Finding the biaxial strain in the (001) plane that gives Al3Ga5N8 (Cm) the mean nearest-neighbour distance we want

For Al3Ga5N8 (Cm), we look for the biaxial strain in the (001) plane that brings the mean nearest-neighbour distance to 1.933 Å, within 0.002 Å. Each run uses PBE in VASP 6.6.1. The settings we can actually compute are -2.4, -1.2, 0, +1.2 and +2.4 %, and that is the full list.

The first run, at 0 %, gives 1.921 Å. Right now we are too low. Here the physics helps: stretching a crystal usually moves its atoms apart. That points us to +1.2 %, which gives 1.934 Å. Close enough: the result sits within the tolerance, so the search ends here.